### Matching a required formation energy within a set of crystals that contain tin

This entry documents a search among 12 crystals that contain tin for a formation energy of -2.4854 eV/atom (tolerance 0.1000 eV/atom), evaluating candidates individually with PBE in Quantum ESPRESSO 7.5. Values of mean nearest-neighbour distance from earlier calculations are available for all candidates and are shown here.

| candidate | mean nearest-neighbour distance (Å) |
|---|---|
| Mg2Sn (antifluorite) | 2.9480 |
| ZrSnPb2O6 (P4mm) | 2.1615 |
| Ba2TiSnO6 (P4/mmm) | 2.1833 |
| Si9GeSn6 (R3m) | 2.4745 |
| ZrSn3O8 (P3m1) | 1.9379 |
| Nb5VSn2 (P-4m2) | 2.6903 |
| MgSnO3 (R-3) | 2.0635 |
| Cu2ZnSnS4 (I-4) | 2.3449 |
| ZrHf2SnO8 (Cm) | 2.0685 |
| GeSnO4 (F-43m) | 1.7694 |
| CoCuSn2 (Pnnm) | 2.5845 |
| NbV5Sn2 (P-4m2) | 2.5223 |

The choice of candidate is guided by earlier results for crystals that contain tin: where the mean nearest-neighbour distance is larger, the formation energy is mostly higher as well.

For Mg2Sn, the first crystal calculated, the formation energy is -0.1916 eV/atom. As the result exceeds the target, the next candidate should have a smaller mean nearest-neighbour distance. Ba2TiSnO6, with 2.1833 Å, yields -2.6089 eV/atom. This result is too low. A crystal with a larger mean nearest-neighbour distance is therefore next. This is Cu2ZnSnS4, with a mean nearest-neighbour distance of 2.3449 Å. It gives -0.4631 eV/atom. The search ended without a match. Taken together, the results so far and the search rule place the wanted crystal at a mean nearest-neighbour distance between 2.1833 Å and 2.3449 Å, but none of the untried candidates falls in that range. The closest result was that of Ba2TiSnO6, at -2.6089 eV/atom.